With PBEsol in GPAW, 9 crystals of space group Cmmm are calculated one at a time until a formation energy within 0.0900 eV/atom of -2.8480 eV/atom is found.

The candidates and their mean nearest-neighbour distance, as obtained in earlier calculations, are set out below.

\begin{tabular}{lr}
\hline
candidate & mean nearest-neighbour distance (Å) \\
\hline
Zr3VC4 & 2.230 \\
AlGe & 2.823 \\
NbInO4 & 1.998 \\
CaCd2S3 & 2.583 \\
NbRu & 2.639 \\
NaLiTa2S6 & 2.487 \\
Al3Ni5 & 2.459 \\
HfTi2MoO8 & 1.981 \\
HfSnS4 & 2.501 \\
\hline
\end{tabular}

Earlier results for crystals of space group Cmmm show that those with a larger mean nearest-neighbour distance mostly have a higher formation energy. This guides the choice of candidates.

NbRu is calculated first, giving a formation energy of -0.0597 eV/atom.

This is too high, so a crystal with a smaller mean nearest-neighbour distance is taken next: HfTi2MoO8, with 1.981 Å. It gives -2.8484 eV/atom.

This crystal meets the target of -2.8480 eV/atom, which concludes the search after two runs.